Locating a prescribed bulk modulus among crystals of three elements

Among 12 crystals of three elements, a crystal is sought whose bulk modulus lies within 9.00 GPa of 220.39 GPa. The bulk modulus is obtained candidate by candidate from PBEsol calculations in the unnamed plane-wave code.

Earlier calculations give the following values of the volume per atom for the candidates.

\begin{tabular}{lr}
\hline
candidate & volume per atom (Å³) \\
\hline
ScGaAu (P6\_3mc) & 17.836 \\
WMoB (P3m1) & 12.682 \\
Pb7Te2S5 (C2/m) & 27.773 \\
Al2PtRu (P4/mmm) & 13.528 \\
AgAuSn2 (P-3m1) & 22.556 \\
AuSnAs (C2) & 24.178 \\
SnSiO4 (Pnc2) & 9.781 \\
ZrWN (P4/nmm) & 14.169 \\
LaFe2As2 (I4/mmm) & 16.666 \\
TaAl10W (P312) & 15.540 \\
TiWN (P3m1) & 11.920 \\
InAlN2 (Cm) & 12.828 \\
\hline
\end{tabular}

Among crystals of three elements, earlier results indicate that a larger volume per atom mostly goes with a lower bulk modulus. The selection of candidates is guided accordingly.

The search started from Pb7Te2S5, for which the calculated bulk modulus is 53.21 GPa. Because the result is too low, a candidate with a smaller volume per atom followed, namely LaFe2As2 with 16.666 Å³. The calculated value is 114.97 GPa. As the value is too low, the search moved to a smaller volume per atom, taking SnSiO4 (9.781 Å³). The outcome was 214.81 GPa. The result matches the target of 220.39 GPa, so this is the crystal that was looked for.